The aim is to find, among 16 crystals of three elements, a crystal with a mean nearest-neighbour distance of 2.5082 Å, to within 0.0300 Å. Each candidate is calculated in turn with PET-OMAD-S+D3(BJ) in UPET 0.3.1.

Below, I list the known mean atomic mass of every candidate.

```
candidate  structure  mean atomic mass (u)
Mg3ZnO4         Pmmm                  25.3
LiGaSe2        P-3m1                  58.7
SiGeO4          Cmmm                  27.5
Cs2HfS3       P2_1/m                  90.1
Al3SbP2         P3m1                  44.1
BiVO4       I4_1/amd                  54.0
AsNO              Cc                  35.0
Ga6InN7          R3m                  45.1
Al4N3F3           C2                  20.7
Al3AsP2         Imm2                  36.3
Al5AsP4          R3m                  33.4
Hf3Ge3N8         P-6                  61.8
ZnCd3Se4          Pc                  89.8
ZnGeAs2        I-42d                  72.0
Zr3N2O3       Cmc2_1                  43.7
Mg3TeSe2      P6_3mc                  59.7
```

I rely on a trend from earlier results for crystals of three elements: those whose mean atomic mass is higher mostly have a mean nearest-neighbour distance that is larger.

The search begins with Hf3Ge3N8, with a mean nearest-neighbour distance of 1.8936 Å. The result is below the target. Next is Cs2HfS3, whose mean atomic mass is higher at 90.1 u. It gives 2.7312 Å. A linear estimate places the target at about 82.6 u in mean atomic mass. Among the remaining crystals, ZnCd3Se4 (89.8 u) is nearest. Its result is 2.5101 Å. That puts it within the tolerance of the target, so this is the crystal sought, found after three runs.